A mean nearest-neighbour distance of 2.6971 Å, within 0.0020 Å, is targeted for GaInSb2 (P-4m2) by varying the biaxial strain in the (001) plane. All runs were made in VASP with PBEsol. Runs can only be performed at the following settings: -2, -1, 0, +1 and +2 %.

The initial run was done at -2 % and yields 2.6871 Å.

The value so far is too low. Since stretching a crystal usually moves its atoms apart, the next run uses -1 %, which gives 2.6967 Å. The result is close enough to the target of 2.6971 Å, and two runs were needed in total.